Finding the strain along [001] under uniaxial stress that gives Zn4GaNi5 (P4/m) a target density of states near the Fermi level

I wanted to find the strain along [001] under uniaxial stress at which Zn4GaNi5 (P4/m) has a density of states near the Fermi level of 0.464 states/eV per atom, give or take 0.004 states/eV per atom, and used PBE in the unnamed code to get there. Keep in mind that I can only compute at -3.6, -2.4, -1.2 and 0 %.

I started at 0 % and got 0.526 states/eV per atom. With the first run placed at one end of the range of settings and its result too high, all remaining candidates lie on a single side. Among them, -1.2 % comes next, and it gives 0.491 states/eV per atom. A straight line through the last two runs reaches the target at about -2.1 %. The nearest setting I can use is -2.4 %, which gives 0.462 states/eV per atom. That meets the target within the tolerance, after three runs.

I've put every run from above into the table below, in chronological order.

```
strain (%)  DOS within 0.2 eV of the Fermi level (states/eV per atom)
0                                                               0.526
-1.2                                                            0.491
-2.4                                                            0.462
```